## Strain along [110] under uniaxial stress as a handle on the effective hole mass of CaBr2 (rutile)

Let's find, for CaBr2 (rutile), the strain along [110] under uniaxial stress at which the effective hole mass is 1.590 mₑ, allowing 0.004 mₑ either way. The calculations are done with PBEsol in FLEUR. Before guessing, remember that the setting can only be -2, -1, 0, +1 and +2 %, because those are the runs we are able to do.

Starting with 0 %, the result is 1.613 mₑ.

The result is too high. To find out which way to go, we need a second point, taken at +2 %, and it comes out at 1.664 mₑ.

From a linear estimate based on the last two runs, the target should be near -0.9 %, so the next run is at -1 %, the nearest available, giving 1.593 mₑ.

Here the result is inside the tolerance, and the search is done after three runs.